Calculations with HSE06 in VASP were made one candidate at a time to find which of 12 crystals of space group P4mm had a minimum direct gap of 3.0 eV, with a tolerance of 0.1 eV. Before these calculations, the structures had been relaxed with a different method, r2SCAN.

The mean atomic mass of each candidate was already known and is listed in the following table.

\begin{tabular}{lr}
\hline
candidate & mean atomic mass (u) \\
\hline
BaSrTi2O6 & 41.7 \\
Li2Cu2TeSe & 57.9 \\
K2Cu2TeSe & 68.6 \\
Ba2TiSnO6 & 53.7 \\
Na2Cu2TeSe & 63.3 \\
LaYCu2Te2O2 & 80.3 \\
BaMg2AsP & 58.4 \\
BaCd2AsP & 93.6 \\
Ti2SnPbO6 & 51.8 \\
Rb2Cu2TeSe & 84.1 \\
CaZrPb2O6 & 64.2 \\
W3MoO12 & 52.5 \\
\hline
\end{tabular}

Earlier results for crystals of space group P4mm had shown that those with a higher mean atomic mass mostly had a smaller minimum direct gap, and this guided the choice. The first candidate was BaSrTi2O6, whose minimum direct gap came out at 3.7 eV. This was too high, so a crystal with a higher mean atomic mass was taken next: Ti2SnPbO6, whose mean atomic mass was 51.8 u. It gave 3.1 eV. With this, the crystal in question had been found, and the search concluded.